At which pressure does the volume per atom of TiNbRu2 (Heusler) come to 14.507 Å³, within 0.040 Å³? We answer this with PBEsol calculations in GPAW. Runs are possible only at 0, 5, 10 and 15 GPa.

The first run, at 0 GPa, gives 14.807 Å³.

So far the result is too high, and pressure lowers the volume per atom. The search therefore moves to 10 GPa, giving 14.258 Å³.

A straight line through the last two runs reaches the target at about 5.5 GPa. The nearest available setting, 5 GPa, gives 14.519 Å³.

This is within tolerance of the target, so the search ends.